**Finding a suitable ionisation energy among films with (100) faces that contain arsenic**

Using PBE in VASP, we calculate the ionisation energy of 12 films with (100) faces that contain arsenic one at a time until one reaches 5.07 eV, within 0.03 eV.

Earlier calculations give the mean nearest-neighbour distance of each candidate, as listed in the following table.

```
candidate         crystal structure                   film  mean nearest-neighbour distance (Å)
CuAgAs2S2(100)               Pmn2_1                  5.8 Å                                2.267
Al2SbAs(100)                  P-4m2                 10.6 Å                                2.552
Al2GaSb2As(100)                Imm2                 10.7 Å                                2.545
LiMnAsO4(100)                   I-4                 10.0 Å                                1.789
Ga5Sb2As3(100)                   C2                 14.1 Å                                2.552
AlIn2As3(100)                 I-4m2                  6.4 Å                                2.580
In5As4P(100)                  I-4m2                  6.5 Å                                2.641
Tl2Ag2AsCl(100)              Pmn2_1                  4.6 Å                                2.694
AlGa2As3(100)                  Imm2                 10.2 Å                                2.470
Al4Ga2As3P3(100)                  –  8 Å, P at the surface                                2.395
Ga3As2N(100)                  I-4m2                  3.8 Å                                2.169
Ga6AsP5(100)                     C2                  5.9 Å                                2.372
```

The choice of candidates is guided by earlier results for films with (100) faces that contain arsenic, in which a larger mean nearest-neighbour distance usually came with a lower ionisation energy.

We begin with LiMnAsO4(100), for which the calculation gives 6.04 eV.

This is too high, so a crystal with a larger mean nearest-neighbour distance is chosen next: Ga6AsP5(100), with a mean nearest-neighbour distance of 2.372 Å. It gives 5.27 eV.

The last two results, joined by a straight line, point to a mean nearest-neighbour distance of about 2.523 Å. We take Al2GaSb2As(100), whose mean nearest-neighbour distance of 2.545 Å is closest, and obtain 4.89 eV.

From a linear estimate based on the last two results, the target should lie at a mean nearest-neighbour distance near 2.463 Å. The nearest remaining candidate, AlGa2As3(100) at 2.470 Å, gives 5.05 eV.

Since this result falls within the tolerance, this is the crystal that was sought, found after four runs.